Tuning the band gap of GaBAsP (R3m) by biaxial strain in the (0001) plane

To establish the biaxial strain in the (0001) plane at which the band gap of GaBAsP (R3m) equaled 1.34 eV to within 0.01 eV, a series of GLLB-SC calculations was run in GPAW. The geometries were taken from an earlier relaxation with HSE06. Only the settings -1.2, 0, +1.2 and +2.4 % were available for the calculations.

The starting point was 0 %, with a result of 1.19 eV. The first value was too low. To find the direction of change, a run at -1.2 % was added, yielding 1.00 eV. Drawing a straight line through the last two points gave an estimate of about +0.9 %. The nearest available setting was +1.2 %, which gave 1.34 eV. This value fell within the tolerance, so the search was concluded after three runs.

The runs described above were made in the order shown below.

| strain (%) | band gap (eV) |
|---|---|
| 0 | 1.19 |
| -1.2 | 1.00 |
| 1.2 | 1.34 |